The target is an effective hole mass of 1.20 mₑ ± 0.01 mₑ for SiO2 (rutile). The biaxial strain in the (001) plane is varied and each setting is evaluated with RPBE in GPAW. The calculations used structures relaxed at the PBEsol level. Calculations are available only at the following settings: -0.8, 0, +0.8 and +1.6 %.

Starting at +1.6 %, the calculation returns 1.32 mₑ.
An extreme setting was tried first. Its result was too high, which leaves only the settings on one side of it. Of these, 0 % is run next and gives 1.24 mₑ.
From a straight line through the last two runs, the target lies at about -0.80 %. The run at -0.8 %, the closest available setting, gives 1.20 mₑ.
With this result inside the tolerance, the search concludes after three runs.